Which of 12 crystals that contain antimony has a density of 6.84 g/cm³, within 0.20 g/cm³? We calculate the density for one candidate at a time, with PET-OMat-S in UPET 0.3.1.

The mean atomic mass is available for all candidates:

| candidate | structure | mean atomic mass (u) |
|---|---|---|
| MnPdBiSb | P3m1 | 123.0 |
| B2SbP | P-4m2 | 43.6 |
| Al2SbAs2P | Cm | 59.4 |
| Al2In4Sb3As3 | Cm | 91.9 |
| Al2In2SbAs2P | Cmmm | 73.3 |
| GaIn3Sb4 | Pm | 112.7 |
| AlGa5Sb6 | Pm | 92.2 |
| In5Cu3Sn3Sb | Amm2 | 103.6 |
| GeSb | rock salt | 97.2 |
| WMoSb2 | P-3m1 | 130.8 |
| LiMn2NiSb2 | R3m | 69.8 |
| AlSbP2 | P-4m2 | 52.7 |

In earlier results for crystals that contain antimony, the density is mostly higher where the mean atomic mass is higher. This is used to pick candidates. The first calculation, for WMoSb2, gives 10.02 g/cm³. Too high. We move to a lower mean atomic mass and take Al2In4Sb3As3 (91.9 u), which gives 4.98 g/cm³. The last two results, joined by a straight line, point to a mean atomic mass near 106.3 u. Among those left, In5Cu3Sn3Sb at 103.6 u is closest, and it gives 6.95 g/cm³. That matches the target of 6.84 g/cm³, so this crystal is the one sought. The search ends after three runs.